For 15 crystals of four elements, the question is which one reaches an elastic constant C12 of 145 GPa within 4 GPa. One candidate after another is calculated with MACE-MPA-0, using MACE.

For each candidate, the volume per atom is known from earlier calculations and is given here.

| candidate | volume per atom (Å³) |
|---|---|
| BaCu2GeO4 (P-3m1) | 16.846 |
| KLaHfO4 (P4/nmm) | 16.163 |
| ZrHf2NbO8 (I-42m) | 11.377 |
| In3AgSe2N2 (P-4m2) | 21.627 |
| Zr2Ru2AsP (P-6) | 16.024 |
| HfTa2SiC2 (P-3m1) | 13.601 |
| In8Sb3As3P2 (P3m1) | 31.199 |
| RbScFeN2 (P-4m2) | 19.694 |
| Zr2Fe2AsI (R3m) | 17.219 |
| ScGa2InO6 (P-3m1) | 11.684 |
| ScZn4AlO7 (P6_3/mmc) | 11.746 |
| Zn3Hg2Se4S (R3m) | 25.722 |
| ScGaCu2O4 (R-3m) | 12.416 |
| Ti2TaAlW4 (P4/mmm) | 16.049 |
| ZnCuPb2O6 (R3) | 12.539 |

Previous results show a trend within crystals of four elements: a larger volume per atom mostly goes with a lower elastic constant C12. The search uses this to choose. The first candidate is ScGa2InO6, with a calculated elastic constant C12 of 133 GPa. Since the result falls short of the target, the next candidate is ZrHf2NbO8, with a smaller volume per atom of 11.377 Å³. Its result is 144 GPa. The result matches the target of 145 GPa within the tolerance, so this is the crystal that was looked for.